### Tuning the shortest interatomic distance of Cs2AgBiBr6 (Fm-3m) by adjusting the isotropic strain

Our target is a shortest interatomic distance of 2.704 Å for Cs2AgBiBr6 (Fm-3m), within 0.005 Å, and the setting to vary is the isotropic strain. Each run is an LDA calculation in the unnamed plane-wave code. The calculations can only be run at a fixed set of settings, however: 0, +0.75, +1.5, +2.25 and +3 %.

At 0 %, the starting point, the result is 2.689 Å. So far the value is too low. Since stretching the lattice lengthens the bonds, the next setting to try is +1.5 %, which gives 2.739 Å. A straight line through the last two runs reaches the target at about +0.45 %. The nearest available setting is +0.75 %, which gives 2.714 Å. Neither 0 % nor +0.75 % will do, although the target of 2.704 Å sits between their results. These are neighbouring settings, so nothing in between is available. The best that can be offered is +0.75 %, at 2.714 Å, while a linear estimate places the ideal setting near +0.45 %.